**A crystal with a chosen bulk modulus among crystals that contain germanium**

To find, among 9 crystals that contain germanium, the one with a bulk modulus of 54.66 GPa, within 6.00 GPa, I calculated the candidates one by one using RPBE in GPAW.

The following table gives the volume per atom of all the candidates, as found in earlier calculations.

```
candidate           volume per atom (Å³)
Ge4Te3S (Pm-3m)                    26.23
Ge3As4 (P-43m)                     24.89
GeC (rock salt)                    10.65
SiGeSn2 (P-4m2)                    29.70
SiGe (zinc blende)                 22.58
SiGe (P-6m2)                       22.55
GeO2 (rutile)                       9.99
GeSiC2 (P4/mmm)                     9.67
Ge4TeS3 (Pm-3m)                    22.73
```

In earlier results for crystals that contain germanium, the ones with a larger volume per atom mostly have a lower bulk modulus, so I picked candidates with that in mind. I started with SiGe (P-6m2), whose bulk modulus came out at 70.02 GPa. Being too high, the result pointed to a crystal with a larger volume per atom. That was Ge3As4, at 24.89 Å³, with a result of 42.59 GPa. A linear estimate from the last two results gives a volume per atom of roughly 23.86 Å³, so I took Ge4TeS3, the nearest of those left at 22.73 Å³, and got 53.01 GPa. This is therefore the crystal the search was meant to find, reached after three runs.